The task was to find the pressure at which the minimum direct gap of AlSb (zinc blende) reached 1.96 eV, within 0.05 eV. This was answered with calculations using PBEsol in VASP. The available settings were 0, 2, 4 and 8 GPa, and no runs were made at other values.

We started at 0 GPa, which gave 1.45 eV. The opening run sat at one end of the range of settings, and its result was too low. That left settings on one side only, and the run at 4 GPa that followed gave 1.96 eV. This was within the tolerance, and the search ended there.